Calculations with LDA in VASP are used to identify the biaxial strain in the (001) plane that brings the mean nearest-neighbour distance of AlGa5AsP5 (Cm) to 2.302 Å, within 0.001 Å. The set of permitted settings comprises -1, -0.5, 0, +0.5 and +1 % and nothing beyond these.

The search begins at +1 %, where the result is 2.307 Å.

It is known that stretching a crystal usually moves its atoms apart. As the value at this stage is too high, the search proceeds to 0 %, which gives 2.297 Å.

The last two runs, joined by a straight line, indicate the target at roughly +0.50 %. The closest setting that can be used is +0.5 %, where the result is 2.302 Å.

With this result the target of 2.302 Å is met within the tolerance, and the search is complete.